For BaSrRhO4 (I4mm), which biaxial strain in the (001) plane gives an in-plane stress of -6.423 GPa? A result within 0.500 GPa counts. We find out with PET-OMat-S in UPET. The calculations can be done at -2.4, -1.2, +1.2 and +2.4 %. No other settings are available.

We start at +2.4 %. The result is 4.183 GPa. With the value too high, we look to what we know: more stretching needs more tensile stress. This points to -1.2 %, which gives -2.909 GPa. From the last two runs, a linear estimate puts the target at about -3.0 %. We take -2.4 %, the closest available. It gives -6.493 GPa. The search ends here, after three runs, since this result meets the target within the tolerance.